The goal was to identify which of 9 films that contain oxygen has an ionisation energy of 8.783 eV to within 0.100 eV. For this purpose, the ionisation energy was calculated with HSE06 in VASP, one candidate after another. The geometries underlying these results were relaxed with PBE in a preceding step. The table below lists the band gap of each candidate, as known from earlier calculations.

```
candidate       crystal structure                    film  band gap (eV)
TiO2(100)                       –   9 Å, O at the surface          3.910
Si2GeO6(001)                    –  8 Å, Ge at the surface          2.863
CaLaAlO4(100)                I4mm                   9.3 Å          3.832
La2TeO2(101)               I4/mmm                   7.9 Å          2.092
SnO2(001)                  rutile                   6.5 Å          2.219
Zr2Ti2SO7(100)                  –   8 Å, S at the surface          4.194
MgCd2O3(11-20)               P3m1                   5.2 Å          2.486
HfSiO4(10-10)              P6_3mc                   5.1 Å          6.068
SrCeO3(11-20)                P3m1                   7.7 Å          3.626
```

For films that contain oxygen, a larger band gap has mostly been found alongside a higher ionisation energy in earlier results, which informed the order in which candidates were examined.

The first candidate, La2TeO2(101), gives an ionisation energy of 3.184 eV.

The value falls short of the target, and we therefore selected HfSiO4(10-10), whose band gap of 6.068 eV is larger. Its calculation gives 8.773 eV.

This candidate is accordingly the crystal in question, which brought the search to an end.